Using r2SCAN+D3(BJ) in VASP 6.6.1, we look for the volume per atom that brings the pressure of Bi (bcc) to -4.1 GPa, with a tolerance of 0.1 GPa. The available settings are limited to 31.117, 31.739, 32.361 and 32.984 Å³.

At 31.117 Å³, the first calculation yields -1.3 GPa. Our current value is too high, and a smaller volume means a higher pressure. The search therefore moves to 32.361 Å³, which gives -3.2 GPa.

The last two runs, joined by a straight line, put the target at roughly 32.95 Å³. At 32.984 Å³, the closest setting to that, the result is -4.1 GPa. The result is close enough to the target, so we are done after three runs.